Screening crystals of three elements by density

Target: a density of 6.95 g/cm³, within 0.20 g/cm³. Candidates: 13 crystals of three elements. Each is calculated with PBEsol in GPAW, one at a time. For each candidate, the mean atomic mass is known in advance. The values are:

```
candidate              mean atomic mass (u)
CaAuP (half-Heusler)                  89.34
Al4AsP3 (Cm)                          34.47
CsNbCl3 (P6_3/mmc)                    66.43
AlIn2As3 (I-4m2)                      80.23
Hf4CN (I-4m2)                        123.33
In2BP3 (I-4m2)                        55.56
GaAlAs2 (Pmn2_1)                      61.64
Co3RuSi8 (Cmmm)                       41.88
NaLi2Ga2 (I4/mmm)                     35.26
MgCuSb (half-Heusler)                 69.87
MoSi4C5 (P3m1)                        26.83
Li2AuCl3 (Cmcm)                       52.87
Cd3HgTe4 (Pm)                        131.03
```

Among crystals of three elements, earlier results link a higher mean atomic mass to a higher density in most cases. We use this to choose. The first candidate is MgCuSb. Its density comes out at 5.96 g/cm³. Too low. Next is AlIn2As3, whose mean atomic mass is higher at 80.23 u. The result is 5.08 g/cm³. Contrary to the rule of thumb, the result for AlIn2As3 moved away from the target. The mean atomic mass is not the only factor here. We go on. To bring the value up, a crystal with a higher mean atomic mass is chosen. This is CaAuP (89.34 u), which gives 6.87 g/cm³. This crystal is the one that was looked for.